CdF2 (fluorite) and the strain along [110] under uniaxial stress needed for a target minimum direct gap

To find where the minimum direct gap of CdF2 (fluorite) comes to 4.09 eV, within 0.01 eV, we vary the strain along [110] under uniaxial stress and calculate each setting with r2SCAN in Quantum ESPRESSO. The structures come from an earlier relaxation with PBEsol. Each candidate setting must come from this list: -4.5, -3, -1.5 and 0 %.

The search opens at 0 % with a result of 4.15 eV. No setting lies past the first one, and that first run gives a value that is too high. The search therefore turns to the remaining side and tries −1.5 %, which produces 4.12 eV.

Drawing a straight line through the two latest points puts the target near −3.0 %. At −3 %, the nearest setting we can use, the value is 4.09 eV. This result lies close enough to the target of 4.09 eV, and the search ends after three runs.

The table that follows brings the runs together in the order in which we performed them.

| strain (%) | minimum direct gap (eV) |
|---|---|
| 0 | 4.15 |
| −1.5 | 4.12 |
| −3 | 4.09 |